This search looks for the thickness of a film with (110) faces at which the minimum direct gap of SnSeS (Imma) equals 0.65 eV, with a tolerance of 0.03 eV. The calculations are done with PBE in VASP. Only the settings 5.4, 8.1, 10.8 and 13.5 Å can be computed.

A first calculation at 10.8 Å yields 0.56 eV. A second point is needed, as the first is too low and says nothing about the trend. At 5.4 Å the value is 1.00 eV. Since the target falls between the values at 5.4 Å and 10.8 Å, 8.1 Å is tried next. It gives 0.67 eV. The result of 0.67 eV at 8.1 Å lies within the tolerance. The search ends after three runs.